We want to find the share of Y replaced by In at which Y2O3 (P2_1/m) has a mean nearest-neighbour distance of 2.2260 Å, to within 0.0080 Å, using SevenNet-0 in SevenNet. Because runs can only be done at 0, 12.5, 50, 75 and 100 %, the question has to be settled at one of these settings.

A first run at 0 % comes out at 2.2729 Å. Since the extreme setting we began with gave a value that was too high, the search could only proceed in one direction. Running 12.5 % next gave 2.2473 Å. The last step went the right way but not far enough, so the next run goes further, to 75 %. It gives 2.1991 Å. Fitting a straight line through the two most recent results gives about 40 %, and the nearest setting, 50 %, yields 2.2066 Å. The search ends without a setting that meets the tolerance. The target of 2.2260 Å lies between the results for the neighbouring settings 12.5 % and 50 %, but neither comes close enough. The nearer of the two is 50 %, with 2.2066 Å, and a straight line between the two results reaches the target at about 32 %.